## Screening crystals that contain sulfur for a target density

Target: a density of 3.71 g/cm³, within 0.20 g/cm³, among 14 crystals that contain sulfur. Candidates are calculated one at a time with SevenNet-0 in SevenNet 0.13.0. The mean atomic mass of each candidate is already known:

```
candidate	mean atomic mass (u)
AlCdAsS (R3m)	62
ZnCd2Se2S (Cm)	80
CdPb2SeS2 (P-3m1)	112
BaZrS3 (Pnma)	65
Cd4TeSeS2 (Pmmm)	90
PbSO3 (P2_1/m)	57
Hg3TeSeS (P3m1)	140
Cu2ZnSnS4 (I-42m)	55
Na2SO (P31m)	24
ScAlGaInS6 (R3)	45
Zn3SeS2 (P3m1)	57
MgSn4Se2S3 (Cm)	75
Mg5SeS4 (I4/mmm)	33
Mg3ZnS4 (Pm-3m)	33
```

Earlier results for crystals that contain sulfur show that those with a higher mean atomic mass mostly have a higher density. This guides the choice of candidates. Starting with ZnCd2Se2S, the calculation gives 5.02 g/cm³. Above target. Cu2ZnSnS4, whose mean atomic mass is lower at 55 u, gives 4.48 g/cm³. Too high. Next is Mg5SeS4, with the lower mean atomic mass of 33 u, giving 2.95 g/cm³. A straight line through the last two results puts the target at a mean atomic mass of about 44 u. Nearest among those left: ScAlGaInS6 (45 u), giving 3.72 g/cm³. This crystal satisfies the search for 3.71 g/cm³. Total: four runs.